### The electron affinity of films that contain arsenic: finding a match to a target

One at a time, 11 films that contain arsenic are calculated with r2SCAN+D3(BJ) in VASP until one has an electron affinity of 4.616 eV, within 0.030 eV. The structures were relaxed beforehand with PBE. Earlier calculations give the band gap of each candidate:

```
candidate         crystal structure                    film  band gap (eV)
Al3AsP2(100)                  I-4m2                   9.9 Å           1.21
AlGaInAs3(11-20)               P3m1                   8.3 Å           1.48
Al3As2P(11-20)                 P3m1                   8.0 Å           1.55
Al2AsP(11-20)                  P3m1                   7.9 Å           2.13
Al4SbAsP2(11-20)                R3m                   8.1 Å           1.17
AlBSbAs(11-20)                  R3m                   3.9 Å           1.54
InAs(110)                         –  9 Å, As at the surface           1.07
Ga3SbAsP(010)                    Cm                   4.1 Å           1.68
AlIn2AsP2(11-20)               P3m1                   6.2 Å           0.91
Al2GaAs2N(100)                 Imm2                   5.7 Å           0.91
BAs(110)                zinc blende                  10.2 Å           0.68
```

Earlier results for films that contain arsenic show that those with a larger band gap mostly have lower values of electron affinity. This guides the choice. The first result, for InAs(110), is 4.092 eV. That is too low, so a crystal with a smaller band gap comes next: BAs(110), with 0.68 eV. It gives 4.684 eV. This is above the target. A candidate with a larger band gap should help, and AlIn2AsP2(11-20) has one, at 0.91 eV. Its result is 4.622 eV. The search ends with AlIn2AsP2(11-20), at 4.622 eV, after three runs.